Among 8 crystals of four elements, one with an effective hole mass of 0.345 mₑ within 0.030 mₑ is sought. SCAN calculations in VASP 6.6.1 treat one candidate at a time.

Known minimum direct gap of the candidates, from earlier calculations:

| candidate | minimum direct gap (eV) |
|---|---|
| Al2InAsP2 (I-4m2) | 2.080 |
| KGaSiO4 (P6_3) | 4.690 |
| ScAl2Ga2N5 (R3m) | 2.982 |
| CaZrAl2O6 (R32) | 4.246 |
| Y2Sc5AlN8 (C222) | 0.573 |
| TiSnPb2O6 (P4/mmm) | 2.210 |
| Zr4NiPt3Ge4 (R3m) | 1.456 |
| Hf4NiPt3Ge4 (R3m) | 1.501 |

The candidates are crystals of four elements. Earlier results for crystals of four elements indicate that a larger minimum direct gap mostly comes with a larger effective hole mass, and this guides which candidate is tried. The search begins with CaZrAl2O6, whose effective hole mass comes out at 1.011 mₑ. Above target, so a smaller minimum direct gap is needed. TiSnPb2O6, at 2.210 eV, gives 0.501 mₑ. A linear estimate through the last two points gives a minimum direct gap of about 1.587 eV, so Hf4NiPt3Ge4, at 1.501 eV, is next. It yields 0.418 mₑ. By linear estimate from the last two results, the target lies near a minimum direct gap of 0.877 eV. The closest remaining candidate, Y2Sc5AlN8 at 0.573 eV, gives 0.355 mₑ. The search stops here, since this crystal meets the target. Total: four runs.